La4Y2O9 (C2/m): locating the biaxial strain in the (100) plane that yields a chosen volume per atom

This entry records a search for the biaxial strain in the (100) plane at which La4Y2O9 (C2/m) has a volume per atom of 14.95 Å³, to within 0.01 Å³. All runs use PBEsol in Quantum ESPRESSO. It should be recorded that runs were possible at -2.25, -1.5, -0.75 and 0 % and at no other settings.

The series began at 0 %, with a result of 15.05 Å³.

Since the value so far is too high and stretching a crystal usually gives it more volume, the search continued with −0.75 %. This run gave 14.95 Å³.

The result agrees with the target of 14.95 Å³ within the tolerance, so no further runs are needed. The search took two runs.